# Locating the shear strain between [110] and [001] at which GaAs (zinc blende) reached the desired mean nearest-neighbour distance

We sought the shear strain between [110] and [001] at which GaAs (zinc blende) had a mean nearest-neighbour distance of 2.488 Å, within 0.001 Å, and answered the question with GFN1-xTB in tblite 0.8.0. Calculations could be performed at 0, +0.75, +1.5 and +2.25 %, and at these settings alone.

A first run was made at 0 %. It gave 2.501 Å.
The first run used the extreme setting at one end of the available range, and its value was already too high. Only settings on one side of it could therefore bring the value down, and the next run used +0.75 %, which gave 2.497 Å.
A straight line through the last two runs reached the target at about +2.44 %. The nearest available setting was +2.25 %, which gave 2.488 Å.
With this value inside the tolerance, the search was complete after three runs.